The aim is a density of 7.42 g/cm³ for ZrTe (WC type), with a tolerance of 0.01 g/cm³. The required biaxial strain in the (0001) plane is located by a series of PBE calculations in GPAW 26.7.0. The settings considered here are restricted to -0.75, 0, +0.75 and +1.5 %.

A first calculation at 0 % gives 7.55 g/cm³. It is known that stretching a crystal usually lowers its density. With the current value too high, the calculation was therefore repeated at +0.75 %, which yielded 7.48 g/cm³. From a straight line through the two most recent results, the target is expected at about +1.39 %. The run is made at +1.5 %, the nearest available setting, and gives 7.42 g/cm³. This lies within the tolerance, and the search was concluded after three runs.